**Tuning the density of InN (rock salt) by biaxial strain in the (001) plane**

For InN (rock salt), the density depends on the biaxial strain in the (001) plane. This search finds the biaxial strain in the (001) plane that gives a density of 8.159 g/cm³, within 0.010 g/cm³. The calculations are done with PW91 in GPAW. The available settings are limited to 0, +0.8, +1.6 and +2.4 %.

Run one uses +2.4 %. It yields 8.042 g/cm³.

The current value is too low. It is known that stretching a crystal usually lowers its density. The search therefore moves to +0.8 %, which gives 8.187 g/cm³.

The results at +0.8 % and +2.4 % bracket the target. The next run therefore uses +1.6 %, which lies between them. It gives 8.115 g/cm³.

For +0.8 % and +1.6 %, the two results lie on opposite sides of 8.159 g/cm³. These settings are neighbours, so no setting in between can be tried. Neither result is within the tolerance. The closer one is 8.187 g/cm³, from +0.8 %. Linear interpolation gives an estimate of about +1.11 %.